Which of 11 films with (010) faces has a minimum direct gap of 1.66 eV, within 0.07 eV? Candidates are calculated one by one, using PBEsol in GPAW.

Values of mean nearest-neighbour distance from earlier calculations are available for all candidates and are given here.

```
candidate,crystal structure,film,mean nearest-neighbour distance (Å)
Zn3SeS2(010),Imm2,5.8 Å,2.29
CsRbSiI5Br(010),Imm2,4.0 Å,2.84
In2IBr(010),Amm2,7.0 Å,2.97
GaInS3(010),Cc,6.7 Å,2.34
CuAgSnSe3(010),Cm,6.2 Å,2.43
Al4SbAs2P(010),Cm,4.1 Å,2.39
PbF2(010),Pnma,9.6 Å,2.36
Ga3SbAs2(010),Cc,7.1 Å,2.46
Zn2CdHgS4(010),Cm,3.9 Å,2.30
HfO2(010),P2_1/c,5.2 Å,1.98
AlIn2Sb2P(010),Cm,6.6 Å,2.53
```

For films with (010) faces, previous results indicate that the minimum direct gap is mostly smaller where the mean nearest-neighbour distance is larger. The choice of the next candidate follows this trend. We began with PbF2(010), which gives 4.18 eV. The value exceeds the target. We therefore moved to In2IBr(010), whose mean nearest-neighbour distance is larger at 2.97 Å, and obtained 1.62 eV. The result lies within tolerance of the target of 1.66 eV, so the search closes with this crystal.